Problem: at which biaxial strain in its plane does the electron affinity of GeSn2Se6 (single layer) reach 5.475 eV, within 0.010 eV? We answer this with PBEsol calculations in VASP 6.6.1. Calculations are available only at the following settings: 0, +1.5, +3 and +6 %.

At 0 %, the first result is 5.392 eV.

Our first choice was an extreme setting, and it produced a value that is too low. Only one side of the range is left to search. Running +3 % gives 5.555 eV.

From a linear estimate based on the last two results, the target lies near +1.5 %. At +1.5 %, the closest setting, the result is 5.478 eV.

Since this result is within the tolerance of the target, no further run is needed.